The question here is which of 9 crystals of space group R-3m has an effective hole mass of 0.266 mₑ, within 0.030 mₑ. The effective hole mass is calculated with GLLB-SC in GPAW 26.7.0, one candidate at a time. These calculations start from structures previously relaxed with PBEsol.

For each candidate the band gap is already known from earlier calculations. These values are collected below.

```
candidate  band gap (eV)
ZnGeN2              1.80
Sr2AsBr             3.05
RbBiS2              2.73
LiCoO2              2.56
RbYS2               4.45
YTlS2               2.70
MgPbSe2             1.49
BaBeTe2             1.56
AgBiS2              1.28
```

Since earlier results for crystals of space group R-3m show that a larger band gap mostly goes with a larger effective hole mass, this trend serves as a guide in the search.

1. Starting with ZnGeN2, we obtain 0.763 mₑ.
2. The result is too high. Following the rule of thumb, we pick AgBiS2, which has a smaller band gap of 1.28 eV, and obtain 0.293 mₑ.

It matches the target of 0.266 mₑ, and the search stops with this crystal.